At what pressure does the change in volume per atom of TiAl2Ag (P4/mmm) reach -1.4 %, to within 0.2 %? Calculations with PBE in SIESTA 5.4.2 answer the question. The calculations can only be run at a fixed set of settings, however: 1.5, 3, 4.5 and 6 GPa.

Starting at 4.5 GPa, we obtain -3.7 %. That is too low, and a single run does not show which way to go, so a second is made at 3 GPa. It gives -2.5 %. On a straight line through the last two points, the target falls at about 1.6 GPa. The closest setting we can use is 1.5 GPa, and it yields -1.3 %. The result is within the tolerance, so the search finishes after three runs.